A crystal with a set Young's modulus, sought among crystals of the CsCl type

Which of 11 crystals of the CsCl type has a Young's modulus of 186.0 GPa, within 7.0 GPa? Candidates are calculated one after another with MACE-MPA-0, run in MACE. Earlier calculations give the following values of mean nearest-neighbour distance for the candidates.

```
candidate  mean nearest-neighbour distance (Å)
FeCo                                     2.474
TiAg                                     2.848
ZnAg                                     2.755
YCu                                      3.027
NbMo                                     2.800
YAg                                      3.164
GaIr                                     2.643
YAu                                      3.125
BeCo                                     2.240
MgSc                                     3.112
TaMo                                     2.799
```

Previous results for crystals of the CsCl type indicate that a larger mean nearest-neighbour distance mostly comes with a lower Young's modulus. Candidates were chosen with this in mind.

For TiAg, taken first, the Young's modulus is 74.6 GPa. To bring the result up, FeCo is calculated next, with a smaller mean nearest-neighbour distance of 2.474 Å. It gives 285.1 GPa. Linear estimate: a mean nearest-neighbour distance of about 2.650 Å. Nearest remaining candidate: GaIr, at 2.643 Å. Result: 129.3 GPa. No crystal was found after three runs. A mean nearest-neighbour distance between 2.474 Å and 2.643 Å is indicated by the results and by the rule that guided the search. No untried candidate lies in this interval. The nearest value obtained was 129.3 GPa, for GaIr.